Candidates from crystals of three elements with a prescribed density of states at the Fermi level

Which of 12 crystals of three elements has a density of states at the Fermi level of 0.418 states/eV per atom within 0.050 states/eV per atom? To answer this, candidates were calculated one after another using LAK as implemented in VASP. All calculations used structures that had been relaxed beforehand with PBEsol. Known values of mean atomic mass for the candidates are collected in the table below.

| candidate | mean atomic mass (u) |
|---|---|
| Zn6As3P (R-3m) | 64.8 |
| CoPd2Si6 (Immm) | 48.9 |
| Ba2CuTe3 (P-6) | 120.2 |
| MnCoNi6 (P4/mmm) | 58.3 |
| CoPt2Si6 (Immm) | 68.6 |
| CoNi2Si6 (Immm) | 38.3 |
| CuIrMo2 (Pmm2) | 111.9 |
| ZrHfN (Cmmm) | 94.6 |
| CePd2Si2 (I4/mmm) | 81.8 |
| LiTiO2 (R-3m) | 21.7 |
| In2AgN (P4/mmm) | 87.9 |
| Na2AgN (P4/mmm) | 42.0 |

For crystals of three elements, earlier calculations indicate that the density of states at the Fermi level is mostly higher where the mean atomic mass is higher. This relation informed the order in which candidates were examined.

For CoPt2Si6, taken first, the result is 0.139 states/eV per atom. The value lies below the target. The next candidate, In2AgN, has a higher mean atomic mass of 87.9 u and yields 0.360 states/eV per atom. From the last two results, a linear estimate gives a mean atomic mass of approximately 93.0 u. Among the candidates not yet calculated, ZrHfN (94.6 u) is nearest, and its value is 0.399 states/eV per atom. The search thus ends with this crystal, whose value agrees with the target of 0.418 states/eV per atom within the tolerance.